How I picked one of the crystals that contain tantalum for its mean nearest-neighbour distance

Here the goal is a mean nearest-neighbour distance of 2.037 Å, to within 0.030 Å, among 15 crystals that contain tantalum. I did the calculations one by one with PBE in VASP. For each candidate I already had the mean atomic mass, shown in this table.

```
candidate,structure,mean atomic mass (u)
TaNbAl2O8,P2,37.98
Ta4GaTe4Se4,F-43m,124.60
TaGeSnC,P3m1,96.08
TaNb3O8,Cmmm,48.97
TaAl2W,P3m1,104.69
TaHO2,P4/mmm,53.49
Ta2NbC3,Immm,81.81
Ta5NbN6,Cm,90.14
TiTa8AlC6,P-6m2,99.66
TaNb2VO8,P-1,45.47
Ta2As3P,C2/m,102.94
ZrTa5C6,P-3m1,89.00
La2YTaO7,Cmmm,59.97
LuTaO4,P2_1/c,69.99
TiTa2NbV2C4,Pm,65.26
```

Earlier results for crystals that contain tantalum suggest that the mean nearest-neighbour distance is mostly larger when the mean atomic mass is higher. That guided my choice.

For TaAl2W, my first candidate, the mean nearest-neighbour distance is 2.812 Å.

Since the value is too high, the next choice is TaNbAl2O8, whose mean atomic mass is lower at 37.98 u. The result is 1.911 Å.

Linearly, the last two results point to a mean atomic mass of about 47.31 u. The nearest remaining crystal is TaNb3O8 with 48.97 u. It comes out at 2.029 Å.

That does it: TaNb3O8 gives 2.029 Å, close enough to 2.037 Å. It took three runs.